Here there are 10 crystals of three elements, and the goal is the one whose minimum direct gap comes to 3.078 eV, within 0.100 eV. Each candidate is calculated separately with r2SCAN, using VASP. Here is the volume per atom for each candidate, taken from earlier calculations:

| candidate | structure | volume per atom (Å³) |
|---|---|---|
| Mg5ZnO6 | P-6m2 | 11.01 |
| Al4SeS3 | Pm | 23.95 |
| Li2CrO4 | Cmcm | 10.67 |
| Ge6TeSe5 | C2/m | 23.44 |
| GaHO2 | Pmn2_1 | 7.89 |
| Zn6Te5S | P31m | 26.91 |
| Al5Ga3N8 | P1 | 10.77 |
| Al2BAs3 | I-4m2 | 19.70 |
| MnGeO3 | R-3 | 10.44 |
| CaWS4 | I4_1/a | 24.45 |

We lean on earlier results for crystals of three elements here, which show that those with a larger volume per atom mostly have a smaller minimum direct gap.

1. The first calculation is for Ge6TeSe5, and the result is 0.181 eV.
2. Since that is too low, GaHO2, with a smaller volume per atom of 7.89 Å³, is next. Result: 4.054 eV.
3. A straight line through the last two results puts the target at a volume per atom of about 11.81 Å³. Among the candidates left, Mg5ZnO6 comes nearest with 11.01 Å³, and it gives 3.484 eV.
4. We're above the target, so we pick Al2BAs3, whose volume per atom of 19.70 Å³ is larger. That gives 1.163 eV.

So here is where the search ends up. Going by the results so far and the rule we used to steer it, the crystal we want should have its volume per atom somewhere between 11.01 Å³ and 19.70 Å³, but none of the untried candidates falls in that window. After four runs, the closest we got was the value of Mg5ZnO6, at 3.484 eV.